Calculations with PBE+D3(BJ) in GPAW 26.7.0 were used to find the number of layers at which GaTe (P6_3/mmc) has an electron affinity of 3.787 eV, within 0.020 eV. No runs can be made at settings other than 1, 2, 3 and 4 layers.

The search was started at 2 layers, where 4.059 eV was obtained. Too high a value was obtained, and one run does not show which way to go. A second run at 4 layers gave 4.214 eV. The direction was wrong, so the search turned to the other side, to 1 layer, which gave 3.788 eV. The target of 3.787 eV is met within the tolerance, so no further runs were needed.